## Search for a specified minimum direct gap among crystals that contain sulfur

The objective is to find, among 8 crystals that contain sulfur, a crystal whose minimum direct gap is 1.321 eV within 0.030 eV. Each candidate is calculated separately with LDA in VASP 6.6.1. Known values of the mean atomic mass for the candidates are as follows.

\begin{tabular}{lrr}
\hline
candidate & structure & mean atomic mass (u) \\
\hline
W4SeS7 & R3m & 86.56 \\
Cs2Cd2Sb2SeS5 & Cm & 81.12 \\
CsNa5S6 & Amm2 & 36.69 \\
SrAu2S4 & I4\_1/a & 87.11 \\
Ge4SN4O & Cm & 39.46 \\
Cu2S & Pn-3m & 53.05 \\
IrSbS & Pmn2\_1 & 115.35 \\
ZnCd6S7 & I-4m2 & 68.88 \\
\hline
\end{tabular}

For crystals that contain sulfur, earlier results indicate that the minimum direct gap is mostly smaller where the mean atomic mass is higher. This trend is used to select the next candidate.

1. The initial candidate is SrAu2S4, which gives 0.958 eV.
2. To raise the result, the next crystal has a lower mean atomic mass: ZnCd6S7, at 68.88 u. Its calculation gives 1.037 eV.
3. With the result too low, a candidate with a lower mean atomic mass is selected, namely Cu2S at 53.05 u. It yields 1.326 eV.

This crystal meets the target of 1.321 eV within the tolerance and is the one sought.